The task is to find, among 10 crystals of space group R3m, a crystal with a longitudinal speed of sound of 5.01 km/s, to within 0.08 km/s. Each candidate is calculated separately with Stillinger-Weber in LAMMPS.

The following table gives the volume per atom of the candidates, taken from earlier calculations.

| candidate | volume per atom (Å³) |
|---|---|
| Cd2Hg6Te6SeS | 31.82 |
| Zn3Cd2SeS4 | 22.11 |
| Zn4HgTe5 | 29.38 |
| Cd2Hg3Se2S3 | 26.16 |
| Zn5TeSe4 | 24.02 |
| Zn4CdTeS4 | 22.63 |
| ZnCd3Se3S | 25.66 |
| Zn2TeS | 24.27 |
| Cd2Hg5S7 | 25.05 |
| Zn5Hg2TeS6 | 22.60 |

Earlier results for crystals of space group R3m suggest a rule. Those with a larger volume per atom mostly show a lower longitudinal speed of sound, and this steers the choice. We start with Cd2Hg6Te6SeS and obtain a longitudinal speed of sound of 3.02 km/s. Since the value is below the target, the next choice is Cd2Hg5S7, whose volume per atom is smaller at 25.05 Å³. The result is 3.90 km/s. We need a higher value and therefore a smaller volume per atom. The next candidate, Zn3Cd2SeS4 (22.11 Å³), yields 5.22 km/s. The last two results, joined by a straight line, point to a volume per atom near 22.58 Å³. Running Zn5Hg2TeS6, whose volume per atom of 22.60 Å³ is the nearest among those left, gives 5.02 km/s. This crystal meets the target of 5.01 km/s, and the search stops here.